We searched for the share of Ge replaced by Zn at which the density of states near the Fermi level of Ni3Ge (Cu3Au type) equals 1.22 states/eV per atom to within 0.03 states/eV per atom. All runs used PBEsol as implemented in VASP. No setting other than 0, 25, 50, 75 and 100 % is accessible to the calculations.

At 25 %, the first calculation gave 0.96 states/eV per atom. The value was too low, but one run cannot show the direction. We therefore ran a second calculation at 0 % and obtained 0.68 states/eV per atom. Drawing a straight line through the last two results gives about 48 % for the target. The closest setting available, 50 %, gave 1.05 states/eV per atom.

A straight line through the last two runs reaches the target at about 73 %. The nearest available setting is 75 %, which gave 1.14 states/eV per atom. The last two runs define a straight line that meets the target at roughly 97 %. The nearest setting we could use was 100 %, and it gave 1.23 states/eV per atom. This lies within the tolerance of the target value. No further runs are needed.